The question here is at which biaxial strain in the (001) plane the band gap of Hf2SiGeO8 (I-4) reaches 4.372 eV, within 0.020 eV. We answer it with PBEsol calculations in GPAW 26.7.0. The list of possible settings is short: -0.8, 0, +0.8 and +1.6 %. Nothing outside that list can be run.

At 0 %, our first calculation comes out at 4.508 eV.

That is too high, and from one run we can't tell which way to go. So we try +1.6 % as well, which gives 4.337 eV.

We know the answer lies somewhere between 0 % and +1.6 %. So we pick +0.8 % in that range and get 4.426 eV.

No setting hits the target here. The neighbours +0.8 % and +1.6 % bracket 4.372 eV, yet both miss by more than the tolerance. The nearest result comes from +1.6 %, at 4.337 eV, and a straight line between the two puts the crossing near +1.29 %.